This work finds, by PBE calculations with Elk, the biaxial strain in the (001) plane for which the Fermi velocity of ZnCu2 (I4/mmm) equals 10.62 ×10⁵ m/s to within 0.04 ×10⁵ m/s. Within this study, simulations are restricted to -1, 0, +1 and +2 %.

A first calculation at 0 % returns 10.79 ×10⁵ m/s.

The value exceeds the target. Since a single run gives no direction, we try +1 % next, obtaining 11.08 ×10⁵ m/s.

A straight line through the last two runs reaches the target near -0.6 %. The nearest available setting, -1 %, gives 10.62 ×10⁵ m/s.

Agreement with the target of 10.62 ×10⁵ m/s is within the tolerance, which concludes the search after three runs.